This search covers 10 single layers. The target is an ionisation energy of 8.8 eV, within 0.1 eV, calculated with HSE06+D3(BJ) in VASP 6.6.1 for one candidate at a time. Structural relaxation had been carried out earlier with PBE, not with the method of these calculations.

Values of band gap from prior calculations are available for all candidates:

| candidate | band gap (eV) |
|---|---|
| Al2NCl | 3.421 |
| CdSnCl6 | 4.308 |
| CdSiCl6 | 5.184 |
| GaS | 3.291 |
| InI3 | 2.765 |
| CdGeCl6 | 3.916 |
| GeSn2Se6 | 1.024 |
| AlI3 | 3.317 |
| Ga2TeSe | 2.168 |
| GaI3 | 2.304 |

Earlier results for single layers show that those with a larger band gap mostly have a higher ionisation energy. This guides the choice of candidates. For the first candidate, GaS, the ionisation energy is found to be 6.8 eV. As the value is below the target, CdSnCl6 is tried next, having a larger band gap (4.308 eV). It yields 9.0 eV. The last two results, joined by a straight line, point to a band gap near 4.216 eV. The closest remaining candidate, CdGeCl6 (3.916 eV), gives 8.8 eV. This matches the target of 8.8 eV within the tolerance, so the search is complete.